Finding a target band gap among crystals that contain calcium

Calculations with PBE in Quantum ESPRESSO 7.5, one candidate at a time, should find which of 12 crystals that contain calcium has a band gap of 1.65 eV within 0.30 eV. Before these calculations, the crystal structures were relaxed with r2SCAN.

For every candidate, we already know the mean atomic mass, listed here:

```
candidate	structure	mean atomic mass (u)
CaCuP	P6_3/mmc	44.87
CaCu5	P6/mmm	59.63
CaAs2O6	P-31m	31.77
CaPt5	P6/mmm	169.25
CaPd2	cubic Laves	84.31
CaSbAsO6	P312	36.97
CaSb2O6	P-31m	42.18
SrCaZr2O6	P4/mmm	40.61
Ca3MgF8	Pm-3m	24.71
CaI2	Pnnm	97.96
CaMgF4	P4/mmm	23.40
CaMg3F8	Pm-3m	22.08
```

The choice follows a trend from earlier results for crystals that contain calcium: those with a higher mean atomic mass mostly have a smaller band gap. For SrCaZr2O6, the first candidate, the calculated band gap is 3.36 eV. Since the value is too high, we choose CaCu5, with a higher mean atomic mass of 59.63 u. The calculation gives 0.00 eV. A linear estimate gives a mean atomic mass of about 50.29 u. CaCuP comes nearest among the remaining candidates, with 44.87 u, and its result is 0.00 eV. The result lies below the target. We therefore turn to CaSb2O6, whose mean atomic mass of 42.18 u is lower, and obtain 3.02 eV. The search ends here without a match. The results so far, together with the rule that guides the search, place the wanted crystal at a mean atomic mass between 42.18 u and 44.87 u, but none of the untried candidates falls in that range. The closest result is that of CaSb2O6, at 3.02 eV.